Finding the pressure that gives Al2Ga2Se3S (P3m1) the wanted volume per atom

At what pressure does Al2Ga2Se3S (P3m1) reach a volume per atom of 21.4 Å³, within 0.1 Å³? To find out, I run calculations with PBEsol+D3 in SIESTA. The calculations can be set up at 0, 1, 2, 3 and 4 GPa, and at no other settings.

First run: at 0 GPa, the value is 23.4 Å³. So far the result is too high. It is known that pressure lowers the volume per atom. That points to 2 GPa as the next setting, and it gives 22.3 Å³. From the last two runs, a linear estimate gives 3.6 GPa. The closest setting available is 4 GPa, and it gives 21.5 Å³. This meets the target of 21.4 Å³ within the tolerance, which ends the search.